## Dependence of the volume per atom of WO3 (ReO3 type) on strain along [001] under uniaxial stress, with a search for a set value

For WO3 (ReO3 type), the strain along [001] under uniaxial stress is sought at which the volume per atom comes to 13.463 Å³, with a tolerance of 0.030 Å³. Each run uses PBEsol as implemented in VASP 6.6.1. The available runs are restricted to the settings -4.5, -3, -1.5 and 0 %.

The first run, at -4.5 %, gives 13.270 Å³. As the current value is too low and stretching a crystal usually gives it more volume, the search moves to -3 %. The result there is 13.449 Å³. The value is within the tolerance of the target, so the search stops here, after two runs in total.